## Crystals of space group P4/mmm screened by shear modulus

Starting from 12 crystals of space group P4/mmm, candidates were calculated one by one with MACE-MPA-0 in MACE to find one with a shear modulus of 87 GPa, within 2 GPa. Values of the volume per atom were available from earlier calculations for all candidates. They are collected in the table below.

| candidate | volume per atom (Å³) |
|---|---|
| KYCo2O6 | 11.04 |
| SrEuTi2O6 | 12.27 |
| Ba4Zr5PbO15 | 15.32 |
| CoIrSi4 | 14.20 |
| V5Mo3 | 14.33 |
| Al2Co6C | 10.74 |
| Al4CoNi2Pt | 12.55 |
| Cu2AgAuSn2 | 18.85 |
| SrZrSeO2 | 19.49 |
| Mn2CoNi | 12.27 |
| MnZn4Ni3 | 12.44 |
| Fe5Co2Ni3 | 11.50 |

For crystals of space group P4/mmm, earlier results indicated that the shear modulus is mostly lower where the volume per atom is larger. This was used to pick candidates.

The search started from Fe5Co2Ni3, which gave 58 GPa.

Since the value was too low, Al2Co6C was calculated next, as its volume per atom of 10.74 Å³ was smaller. The result was 88 GPa.

With this, the crystal matching 87 GPa had been found, after two runs.